## Target minimum direct gap for CdF2 (fluorite): search over thickness of a film with (111) faces

For CdF2 (fluorite), the thickness of a film with (111) faces giving a minimum direct gap of 3.33 eV within 0.01 eV is located by calculations with PBE in GPAW. Runs can be performed at 9.5, 12.7, 15.9 and 19 Å, and at no other setting.

The search starts at 15.9 Å, with a result of 3.30 eV. This is below the target, and a single run does not show which way to go, so a second run is made at 19 Å. It gives 3.26 eV. Moving in the opposite direction, the next run at 12.7 Å gives 3.33 eV, as the previous step led away from the target. This lies within the tolerance of the target value, and the search ends here.